Screening crystals of space group R3m that contain tellurium for a target elastic constant C44

The aim is to find, among 8 crystals of space group R3m that contain tellurium, a crystal whose elastic constant C44 is within 0.80 GPa of 12.07 GPa. Each candidate is calculated in turn with PBEsol in CP2K 2026.2.

Earlier calculations give the following values of formation energy for the candidates.

```
candidate   formation energy (eV/atom)
ZnCd4Te5                       -0.5025
HgCdTe2                        -0.2450
Cd4HgTe5                       -0.4633
GePbTeS                        -0.3260
GeSnTeS                        -0.2984
Ge4SnTe2S3                     -0.2668
Ge4Te3Se                       -0.1644
Ge4TeSe3                       -0.2394
```

Previous results for crystals of space group R3m that contain tellurium link a higher formation energy mostly to a higher elastic constant C44, and the choice is based on this.

The first candidate, Ge4Te3Se, gives 38.16 GPa.

Too high. The next candidate has a lower formation energy: Cd4HgTe5, at -0.4633 eV/atom, gives 12.53 GPa.

The search therefore ends here, with this crystal as the one sought.